# Matching a required elastic constant C44 within crystals that contain gallium

We calculate the elastic constant C44 of 16 crystals that contain gallium one by one with PET-OMat-S in UPET until one lands within 5.0 GPa of 167.7 GPa. The table below lists the mean nearest-neighbour distance of each candidate from earlier calculations.

```
candidate   structure  mean nearest-neighbour distance (Å)
V3Ga2WC2         P3m1                                 2.21
GaInCo6N2      P4/mmm                                 2.05
Al2GaInSb4      P-4m2                                 2.72
Al2GaN3         I-4m2                                 1.92
MgZnGa2Ge2       P3m1                                 2.73
GaAlAs2         P-4m2                                 2.48
YTiGa          P4/nmm                                 2.86
Ga3InBBi5         R3m                                 2.70
TiAl2GaAs4      P-4m2                                 2.49
AlGaSbAs         P3m1                                 2.56
Ga2InP3          P3m1                                 2.41
GaIn7Sb7As        R3m                                 2.80
AlGaIn2O6       P-6m2                                 1.98
Nb8GaNi2Si       P422                                 2.59
GaInP2          P-4m2                                 2.45
Ga3In2N5          R3m                                 2.02
```

The choice draws on earlier results for crystals that contain gallium: where the mean nearest-neighbour distance is larger, the elastic constant C44 is mostly lower.

1. The first calculation, for V3Ga2WC2, returns an elastic constant C44 of 141.8 GPa.
2. The value undershoots, so we select GaInCo6N2, whose mean nearest-neighbour distance of 2.05 Å is smaller. This gives 71.9 GPa.
3. GaInCo6N2 breaks the rule of thumb and moves the value away from the target. Other factors besides mean nearest-neighbour distance clearly matter, so the search proceeds. To raise the value, we pick a crystal with a smaller mean nearest-neighbour distance, Al2GaN3 at 1.92 Å. It gives 164.7 GPa.

That value meets the target, which identifies this crystal and ends the search.